At which biaxial strain in the (11-20) plane does the longitudinal speed of sound of BP (wurtzite) reach 11.53 km/s, within 0.02 km/s? We answer this with a series of PBEsol calculations in Quantum ESPRESSO 7.5. Runs were possible at -3.6, -2.4, -1.2 and 0 % and at no other settings, which limits the question to these points.

We begin at 0 %, which yields 11.37 km/s.

With the first run at a limit of the range and its value too low, the search could move in one direction only. It turned next to -1.2 %, and the result was 11.53 km/s.

That is close enough to the target of 11.53 km/s, and the search is complete after two runs.